A maximum zone-centre phonon frequency without LO shift of 624 cm⁻¹, within 20 cm⁻¹, is sought among 12 crystals of three elements. The maximum zone-centre phonon frequency without LO shift of each candidate is obtained separately from a vdW-DF calculation in SIESTA.

Earlier calculations give the mean nearest-neighbour distance of each candidate, as listed in the table below.

| candidate | structure | mean nearest-neighbour distance (Å) |
|---|---|---|
| SrTiO3 | I4/mcm | 2.138 |
| HfNbC2 | P4/mmm | 2.296 |
| ZrSiS | P4/nmm | 2.658 |
| GaAlN2 | P-4m2 | 1.940 |
| LiMgH2 | P4/mmm | 2.071 |
| SrTiO3 | cubic perovskite | 2.153 |
| GaInN2 | P3m1 | 2.055 |
| W3MoO12 | Pmmm | 1.923 |
| Ba3WS6 | Fm-3m | 2.736 |
| TaCdO3 | cubic perovskite | 2.193 |
| Zr3HfO8 | P-4m2 | 2.087 |
| WMoO6 | P4mm | 1.833 |

For crystals of three elements, earlier calculations indicate that where the mean nearest-neighbour distance is larger, the maximum zone-centre phonon frequency without LO shift is mostly lower. This trend steers the search.

The crystal TaCdO3 comes first, and its maximum zone-centre phonon frequency without LO shift turns out to be 509 cm⁻¹. To bring the result up, a crystal with a smaller mean nearest-neighbour distance is needed, and Zr3HfO8, with a mean nearest-neighbour distance of 2.087 Å, gives 631 cm⁻¹. The crystal Zr3HfO8 meets the target with 631 cm⁻¹, after two runs.